**Setting strain along [0001] under uniaxial stress to obtain a target Fermi velocity for WMoN2 (P-3m1)**

The aim was to find the strain along [0001] under uniaxial stress at which the Fermi velocity of WMoN2 (P-3m1) reached 7.356 ×10⁵ m/s, within 0.001 ×10⁵ m/s. Calculations with PBE in CP2K 2026.2 were used to answer this. Runs were possible only at the following settings: -3.6, -2.4, -1.2 and 0 %.

A first calculation was made at 0 %. The result was 7.250 ×10⁵ m/s. The first run sat at one end of the range of settings and fell short of the target. With settings left on one side only, -2.4 % was chosen next. It gave 7.353 ×10⁵ m/s. Since the last step had not gone far enough, the next run went on to -3.6 %. It gave 7.356 ×10⁵ m/s. The tolerance was met at this point, and the search ended.